**Matching a target volume per atom within a set of crystals of space group C2/c**

The task is to pick, from 8 crystals of space group C2/c, a crystal whose volume per atom is 11.36 Å³, within 0.10 Å³. The volume per atom is computed with HSE06 in VASP 6.6.1, one candidate after another. Each candidate's mean atomic mass is known beforehand and shown below.

<table>
<tr><th>candidate</th><th>mean atomic mass (u)</th></tr>
<tr><td>CaPb2O5</td><td>67</td></tr>
<tr><td>Ta2O5</td><td>63</td></tr>
<tr><td>CaSn2O5</td><td>45</td></tr>
<tr><td>CaSi2O5</td><td>22</td></tr>
<tr><td>CaGe2O5</td><td>33</td></tr>
<tr><td>LiInSi2O6</td><td>27</td></tr>
<tr><td>LaYSi2O7</td><td>36</td></tr>
<tr><td>BiO2</td><td>80</td></tr>
</table>

Among crystals of space group C2/c, the earlier results show a trend: a higher mean atomic mass mostly comes with a larger volume per atom. This tells us where to look.

1. For the first calculation I took CaPb2O5. The result is 15.52 Å³.
2. Since the result is too high, I moved to a crystal with a lower mean atomic mass, namely CaSi2O5 (22 u), which gives 10.07 Å³.
3. A straight line through the last two results puts the target at a mean atomic mass of about 33 u. Of the remaining candidates, CaGe2O5 is closest, at 33 u, and it gives 11.45 Å³.

That is within tolerance, so this crystal is the answer to the search.